**Strain along [0001] under uniaxial stress as a control parameter for the volume per atom of Ta2Co9W (R3m)**

For Ta2Co9W (R3m), we look for the strain along [0001] under uniaxial stress that gives a volume per atom of 11.430 Å³, accepting a deviation of 0.007 Å³. The runs are done with GPAW at the PBEsol level. Each run must use one of the settings -0.75, 0, +0.75 and +1.5 %. Other settings are not available.

The starting point is +1.5 %, with a result of 11.567 Å³. Known from physics: stretching a crystal usually gives it more volume. With the current value too high, the search moves to 0 % and obtains 11.473 Å³.

The last two runs, joined by a straight line, point to roughly -0.69 %. At -0.75 %, the nearest setting available, the result is 11.428 Å³. The result is within the tolerance, which completes the search. In total we made three runs.